Aim: find the biaxial strain in the (0001) plane at which MgCl2 (CdI2 type) has a maximum zone-centre phonon frequency without LO shift of 348.94 cm⁻¹ (tolerance 0.70 cm⁻¹). Method: r2SCAN+D3(BJ), run in GPAW. Possible settings for the runs: 0, +0.5, +1 and +1.5 % only.

First run at 0 %: 353.17 cm⁻¹.

An end setting was used first and its value is too high. Only one side is left to search, and +1 % comes next, with 344.03 cm⁻¹.

The last two runs, joined by a straight line, meet the target at roughly +0.46 %. Using +0.5 %, the nearest available, gives 348.57 cm⁻¹.

Inside the tolerance, so search finished. Total: three runs.

Each of the runs above appears in the following table, in chronological order.

<table>
<tr><th>strain (%)</th><th>max. phonon at Γ, no LO shift (cm⁻¹)</th></tr>
<tr><td>0</td><td>353.17</td></tr>
<tr><td>1</td><td>344.03</td></tr>
<tr><td>0.5</td><td>348.57</td></tr>
</table>